## Which of the crystals of two elements has the required transverse speed of sound?

We are given 9 crystals of two elements and wish to find one whose transverse speed of sound lies within 0.100 km/s of 3.264 km/s. The transverse speed of sound is computed for a single candidate at a time, with r2SCAN in VASP 6.6.1.

We begin with the mean nearest-neighbour distance of each candidate, known from previous calculations and set out below.

```
candidate   structure  mean nearest-neighbour distance (Å)
YAs         rock salt                                2.913
Cu3Pd      Cu3Au type                                2.601
YMg         CsCl type                                3.301
AuPt           P4/mmm                                2.829
Si5Sn3           Amm2                                2.474
MoC           WC type                                2.196
AlF3             R-3c                                1.801
AgPd3            Cmmm                                2.768
PdS            P4_2/m                                2.335
```

We are guided by earlier results for crystals of two elements: within this group, a larger mean nearest-neighbour distance mostly goes with a lower transverse speed of sound.

1. The first candidate is AuPt, whose transverse speed of sound comes out at 1.323 km/s.
2. Since the value is too low, we choose MoC, with a smaller mean nearest-neighbour distance of 2.196 Å, and obtain 5.407 km/s.
3. Drawing a straight line through the two most recent results, we expect the target near a mean nearest-neighbour distance of 2.528 Å. The closest remaining candidate is Si5Sn3, at 2.474 Å, which yields 3.243 km/s.

This crystal is therefore the one we wanted, found after three runs.